For HfO2 (fluorite), the pressure is sought at which the volume per atom equals 10.67 Å³ to within 0.02 Å³. The runs use r2SCAN in GPAW. Calculations can be done at 0, 3, 6 and 9 GPa and at no other setting.

The first value, obtained at 0 GPa, is 10.79 Å³.

It is known that pressure lowers the volume per atom. With the current value too high, the search continues at 6 GPa, which yields 10.57 Å³.

By a linear estimate from the last two runs, the target lies at about 3.3 GPa. The next run is at 3 GPa, the nearest available setting, and gives 10.67 Å³.

The result lies close enough to 10.67 Å³, so the search stops after three runs.